This search uses WC in Quantum ESPRESSO 7.5 to calculate the band gap of 9 crystals of space group P3m1, one at a time, until one comes to 3.409 eV within 0.100 eV. The geometries come from an earlier relaxation with PBEsol.

Here is the mean atomic mass of every candidate, which is known beforehand.

| candidate | mean atomic mass (u) |
|---|---|
| Si5Ge | 35.51 |
| Al5GaN6 | 24.06 |
| SrSnCO | 58.59 |
| LaYO3 | 55.16 |
| Cd3Hg3TeS5 | 102.24 |
| Al2SbAs | 62.66 |
| Al2InSbP2 | 58.75 |
| In3Sb2P | 103.16 |
| AlWCN | 59.21 |

Earlier results for crystals of space group P3m1 show that those with a higher mean atomic mass mostly have a smaller band gap, which helps guide the choice.

1. Candidate one is Al2InSbP2, and it gives 0.000 eV.
2. The result is below the target. Moving to a lower mean atomic mass, we try Si5Ge (35.51 u), which gives 0.430 eV.
3. Since the value falls short, we turn to Al5GaN6, with a lower mean atomic mass of 24.06 u. The result is 3.361 eV.

This crystal meets the target, so the search is done.